We look for the pressure that brings the band gap of CdTe (wurtzite) to 1.572 eV, with a tolerance of 0.020 eV. Each run uses r2SCAN in VASP 6.6.1. Only the settings 0, 1.5, 3, 4.5 and 6 GPa are available for runs.

A first calculation at 0 GPa gives 1.201 eV. Since the first run sits at an end of the available range and falls short of the target, the search continues on the one side that is left. The next run uses 3 GPa and gives 1.414 eV.

That step helps but falls short, so you go on to 4.5 GPa, which yields 1.501 eV. A linear estimate from the last two runs points to about 5.7 GPa. You take the closest setting, 6 GPa, and get 1.577 eV. The value is within the tolerance, and the search ends after four runs.